At which biaxial strain in its plane does the mean nearest-neighbour distance of SnSe2 (single layer) come to 2.784 Å, within 0.002 Å? We answer this with revPBE calculations in GPAW 26.7.0. Only the following settings can be computed: -1.2, 0, +1.2 and +2.4 %.

First run: at 0 %, the value is 2.757 Å.

The value so far is too low. We know that stretching a crystal usually moves its atoms apart. The next setting is therefore +1.2 %. It gives 2.771 Å.

Draw a straight line through the last two points. It meets the target near +2.3 %. At +2.4 %, the closest setting, we get 2.784 Å.

That lies within the tolerance. The search took three runs.